**Tuning the in-plane stress of NbN (NiAs type) through the biaxial strain in the (0001) plane**

For NbN (NiAs type), the biaxial strain in the (0001) plane is varied until the in-plane stress reaches 5.77 GPa within 1.00 GPa. Each run is a PET-MAD-S 1.6 calculation in UPET. The data set covers -2, -1, +1 and +2 % and no intermediate settings.

First, at -1 %: -6.44 GPa.

So far the result is too low, and more stretching needs more tensile stress. This points to +1 % as the next setting. It gives 6.17 GPa.

This is within the tolerance, so the search ends here.

Between the runs, an interpolation places exactly 5.77 GPa at about +0.94 %.